Which of the crystals that contain scandium has the wanted shear modulus

Among 10 crystals that contain scandium, we looked for one with a shear modulus of 21 GPa, within 3 GPa. The shear modulus was calculated with PET-OMAD-S in UPET 0.3.1, candidate by candidate. The mean nearest-neighbour distance of every candidate was already known from earlier calculations. Here they are.

| candidate | structure | mean nearest-neighbour distance (Å) |
|---|---|---|
| ScAlN2 | P-4m2 | 1.97 |
| ScAu4 | I4/m | 2.85 |
| Y2ScInN4 | P4mm | 2.27 |
| YSc4AlN6 | C2 | 2.19 |
| ScTa2NbRe2 | Cm | 2.77 |
| MgSc | CsCl type | 3.08 |
| Lu2Mg3Sc | P-3m1 | 3.13 |
| YSc3GaN5 | Cm | 2.18 |
| ScAlGa4N6 | P3m1 | 1.95 |
| ScSbS2 | C2/c | 2.55 |

The choice followed earlier results for crystals that contain scandium. In these, the shear modulus was mostly lower where the mean nearest-neighbour distance was larger.

First came ScAlN2. Its shear modulus was 62 GPa. Above the target. A crystal with a larger mean nearest-neighbour distance was needed. We took Y2ScInN4 (2.27 Å), which gave 109 GPa. The result for Y2ScInN4 moved away from the target. This went against the rule of thumb. So mean nearest-neighbour distance was not all that counted. The search went on. Since the value lies above the target, the search picks Lu2Mg3Sc, whose mean nearest-neighbour distance of 3.13 Å is larger. It gives 23 GPa. This was the one. It met the target of 21 GPa, and the search ended after three runs.